Adjusting share of Ta replaced by Fe to obtain a given net spin moment per atom for Ta (bcc)

Using FLEUR with PBE, I determine at which share of Ta replaced by Fe the net spin moment per atom of Ta (bcc) is 0.0 μB, to within 0.1 μB. The protocol allows runs at 25, 50, 75 and 100 % and at no other settings.

The first run, at 50 %, gives 0.5 μB. With the value above the target and only one run done, I probe at 100 %. The result is 2.2 μB. From a straight line through the last two results, I expect the target near 35 %. At 25 %, the nearest setting I can use, the result is 0.0 μB. This meets the target of 0.0 μB: at 25 %, the value is 0.0 μB. The search took three runs.